Find the number of layers that brings the ionisation energy of PbBr2 (R-3m) to 6.87 eV within 0.01 eV. Calculations use LDA in GPAW. Before these calculations, the structures were relaxed with rVV10. Only 1, 2, 3 and 5 layers may be used as settings for the runs.

At 5 layers the result is 6.74 eV. Since the first run was already at an end of the range and came out too low, all remaining settings lie on one side. 3 layers is next and gives 6.81 eV. Not far enough yet. Going on to 1 layer gives 6.99 eV. The target lies between the results at 1 layer and 3 layers, so we try 2 layers, in between. It gives 6.87 eV. That is close enough to the target, so we stop here.